Share of Co replaced by Ni needed for a given volume per atom in FeCoSn2 (P6/mmm)

We search for the share of Co replaced by Ni that brings the volume per atom of FeCoSn2 (P6/mmm) to 17.76 Å³. The tolerance is 0.01 Å³. All runs use PBE in Quantum ESPRESSO. We can run at 0, 33.3, 66.7 and 100 %. No other settings are possible.

We start at 0 %. The result is 17.67 Å³. The first run sat at the edge of the available settings. Its value came out too low. All remaining candidates lie on one side, and 66.7 % is next. It yields 17.85 Å³.

A straight line through the two latest points suggests 33 %. Running at 33.3 %, as close as the settings allow, gives 17.76 Å³. This is close enough to the target of 17.76 Å³. The search is complete.